# Solution: tuning the mean nearest-neighbour distance of Zr2Ge2TeO (P4mm) through the pressure

I search for the pressure at which the mean nearest-neighbour distance of Zr2Ge2TeO (P4mm) comes to 2.57 Å, accepting a deviation of 0.01 Å. Each run is a PBE calculation in the unnamed plane-wave code. Runs are only possible at 0, 2.5, 5, 7.5 and 10 GPa.

The first run, at 0 GPa, gives 2.64 Å.

2.5 GPa is the next setting I try, because the value is too high and pressure usually brings the atoms closer together. It yields 2.62 Å.

That moved toward the target but fell short. I continue to 5 GPa and get 2.60 Å.

The result improved but is not there yet, so I continue in the same direction to 7.5 GPa, finding 2.59 Å.

A straight line through the last two runs reaches the target at about 12.5 GPa. The nearest available setting is 10 GPa, which gives 2.57 Å.

That is close enough to the target of 2.57 Å, and I stop.